# Finding a given minimum direct gap within crystals that contain lead

Among 10 crystals that contain lead, one with a minimum direct gap of 0.508 eV, within 0.100 eV, is sought. Each candidate gets a separate r2SCAN calculation in GPAW.

Each candidate's mean atomic mass is known in advance and listed below.

| candidate | structure | mean atomic mass (u) |
|---|---|---|
| BaSn2PbO6 | Pmm2 | 68 |
| Hg2Pb3Se5 | C2/m | 142 |
| TiSnPb2O6 | Fm-3m | 68 |
| Hg2Pb6Se5S3 | Pm | 133 |
| Pb4TeSeS2 | Pmmm | 137 |
| NbInPb2O6 | P4/mmm | 72 |
| Pb3IF5 | Cmc2_1 | 94 |
| Cs4CdPb3Br12 | Im-3m | 111 |
| NaHfNbPbO6 | F-43m | 60 |
| BaPbO3 | Imma | 79 |

For crystals that contain lead, earlier results show mean atomic mass and minimum direct gap mostly moving in opposite directions. A higher mean atomic mass therefore points to a smaller minimum direct gap.

1. For Pb3IF5, the first candidate, the minimum direct gap comes out as 3.933 eV.
2. A higher mean atomic mass should lower the result, so Hg2Pb3Se5 (142 u) follows and gives 0.529 eV.

After two runs, Hg2Pb3Se5 gives 0.529 eV, meeting the target.